The question is at which thickness of a film with (001) faces the mean nearest-neighbour distance of WB (Cmcm) reaches 2.0585 Å, within 0.0006 Å. We answer it with PBE calculations in GPAW 26.7.0. The available runs are at 6.2, 7.8, 9.3 and 10.9 Å only.

Starting from 9.3 Å, we obtain 2.0655 Å.
That is too high. One run does not tell us which way to go, so we try 10.9 Å next and get 2.0707 Å.
Wrong direction. We switch to 6.2 Å on the other side and get 2.0582 Å.
That meets the target: 6.2 Å, with 2.0582 Å, after three runs.

Laid out in one table, in the order they were done, the runs look like this:

| thickness (Å) | mean nearest-neighbour distance (Å) |
|---|---|
| 9.3 | 2.0655 |
| 10.9 | 2.0707 |
| 6.2 | 2.0582 |